### Finding the biaxial strain in the (0001) plane that gives AlBN2 (P3m1) a target mean nearest-neighbour distance

At which biaxial strain in the (0001) plane does the mean nearest-neighbour distance of AlBN2 (P3m1) reach 1.6326 Å, within 0.0010 Å? I answer this with PBEsol calculations in Quantum ESPRESSO. My calculations cover -4.5, -3, -1.5 and 0 % and nothing else.

The run at −3 % comes first and gives 1.6240 Å. The value so far is too low. Since stretching a crystal usually moves its atoms apart, I moved to 0 %, which gave 1.6414 Å. A linear estimate gives about −1.5 %. The nearest setting to that is −1.5 %, where the result is 1.6328 Å. This result is within the tolerance, which ends the search after three runs.